Tuning the band gap of Cs2AgBiBr6 (Fm-3m) by isotropic strain

Cs2AgBiBr6 (Fm-3m): which isotropic strain gives a band gap of 1.01 eV, to within 0.01 eV? Calculations with LDA in the unnamed plane-wave code should answer this. We are restricted to 0, +0.75, +1.5, +2.25 and +3 %. Any other setting cannot be run.

At 0 % the result is 0.94 eV. A value below the target at the end of the range leaves only one direction open. The run with +1.5 % comes next and gives 1.01 eV. Inside the tolerance, so search finished. Total: two runs.